### The shear modulus of crystals of four elements: a search for a given value

The question was which of 12 crystals of four elements had a shear modulus of 41.42 GPa, within 3.00 GPa. The shear modulus was calculated for one candidate at a time with MACE-MPA-0 in MACE.

Earlier calculations had provided the mean nearest-neighbour distance for every candidate. These values are given in the following table.

| candidate | structure | mean nearest-neighbour distance (Å) |
|---|---|---|
| SrHf2PbS6 | Amm2 | 2.59 |
| Al4Ni3Cu3Ag2 | P3m1 | 2.48 |
| TiTaNi2Si4 | P2/m | 2.42 |
| Al2CoNiRu | I4mm | 2.47 |
| CaMn4ZnSe8 | F-43m | 2.57 |
| InFeH2O4 | Pm | 1.43 |
| Ba2AlSbO6 | Fm-3m | 2.17 |
| Hf2Ta3NbC6 | Pm | 2.25 |
| TaNbCN | P-6 | 2.10 |
| HfTaPb2O6 | P4/mmm | 2.22 |
| ZrHfCO | R3m | 2.27 |
| Y4GaAgHg2 | R-3m | 3.15 |

In selecting candidates, I relied on the trend found earlier for crystals of four elements: those with a larger mean nearest-neighbour distance mostly showed a lower shear modulus.

1. The first candidate was Y4GaAgHg2, whose shear modulus came out as 24.57 GPa.
2. The value fell short of the target, and CaMn4ZnSe8, whose mean nearest-neighbour distance of 2.57 Å was smaller, was calculated next. It gave 9.88 GPa.
3. For CaMn4ZnSe8 the result went the wrong way, which showed that the mean nearest-neighbour distance alone did not determine the outcome. The search was nevertheless continued. To bring the value up, the search moved to a smaller mean nearest-neighbour distance: ZrHfCO, with 2.27 Å, gave 104.38 GPa.
4. A linear estimate from the last two results put the target near a mean nearest-neighbour distance of 2.47 Å. The closest remaining candidate was Al2CoNiRu (2.47 Å), which gave 43.23 GPa.

With this result the crystal being looked for had been found, after four runs.